Calculations with r2SCAN+SOC in the unnamed plane-wave code are used to determine the biaxial strain in the (0001) plane at which Si7SnC8 (P3m1) has an effective hole mass of 0.76 mₑ, within 0.01 mₑ. Structural relaxation preceded the calculations and was carried out with r2SCAN. Runs can be carried out at -2.4, -1.2, 0, +1.2 and +2.4 %, and at no other settings.

A first calculation is made at 0 % and gives 0.74 mₑ. This is below the target, and a single run does not show in which direction to move, so a second run is made at −2.4 %. It gives 0.70 mₑ. According to a linear estimate from the last two runs, the target lies at about +1.2 %. A run at the nearest available setting, +1.2 %, gives 0.76 mₑ. In total three runs were needed, as this result falls within the tolerance.

In order of execution, the runs are summarized in the table below.

```
strain (%)  hole mass (mₑ)
0                     0.74
−2.4                  0.70
1.2                   0.76
```